Matching a target Fermi velocity among crystals that contain silicon

The aim is to find, among 9 crystals that contain silicon, one whose Fermi velocity is 4.173 ×10⁵ m/s within 0.200 ×10⁵ m/s. Candidates are done one at a time, with optB88-vdW in VASP.

Earlier calculations provide the volume per atom of every candidate. The table shows them.

```
candidate              volume per atom (Å³)
WSiGe (I4mm)                          14.77
RuSi2 (fluorite)                      15.46
Ni3Si (Cu3Au type)                    10.79
ZrSi (Cmmm)                           18.49
HfSi (Cmmm)                           17.86
TiSi (Cmmm)                           14.71
SiGe (NiAs type)                      18.68
TaNiSi (half-Heusler)                 15.19
Si2SnC (Pmm2)                         17.87
```

Earlier results for crystals that contain silicon show that a larger volume per atom mostly goes with a higher Fermi velocity. This guides the choice among the candidates.

HfSi goes first and gives 5.014 ×10⁵ m/s.

The result is above the target, so a crystal with a smaller volume per atom comes next. This is RuSi2, with 15.46 Å³. Its result is 5.152 ×10⁵ m/s.

This is a step away from the target, contrary to the rule of thumb. The volume per atom of RuSi2 did not predict it well. The search continues. We are above the target. Next is TiSi, with a smaller volume per atom of 14.71 Å³. Its result is 4.156 ×10⁵ m/s.

Its value meets the target of 4.173 ×10⁵ m/s. This is the crystal that was looked for.